Using PW91 in FLEUR MaX-R8.1, we look for the biaxial strain in the (0001) plane at which AlN (wurtzite) reaches a minimum direct gap of 4.566 eV, allowing 0.020 eV either way. All geometries were relaxed with PBEsol beforehand. The available settings are -2.25, -1.5, -0.75 and 0 %, and no others can be run.

The first result, at 0 %, is 4.211 eV.

With the first run at one end of the range and its value too low, the remaining choices all lie on one side. Running -0.75 % gives 4.364 eV.

A straight line through the last two runs reaches the target at about -1.74 %. The nearest available setting is -1.5 %, which gives 4.518 eV.

Going further in the same direction, the run at -2.25 % gives 4.565 eV.

This falls inside the tolerance, so the search is finished.